Biaxial strain in the (0001) plane as a control on the strain normal to the plane of Pd2TeSe (P-6m2)

At which biaxial strain in the (0001) plane would the strain normal to the plane of Pd2TeSe (P-6m2) come to 1.3 %, within 0.3 %? We answered this with PET-MAD-S 1.6 runs in UPET. The search was limited to the settings for which runs were possible, namely -2, -1, +1 and +2 %.

We started at +1 %, which gave -1.3 %.

-1 % came next and gave 1.4 %. It was chosen because the value had been too low and a crystal that is stretched in a plane usually gets thinner across it.

That result lay close enough to the target of 1.3 %, so no further runs were made.

By interpolation, the setting for exactly 1.3 % was about -0.93 %.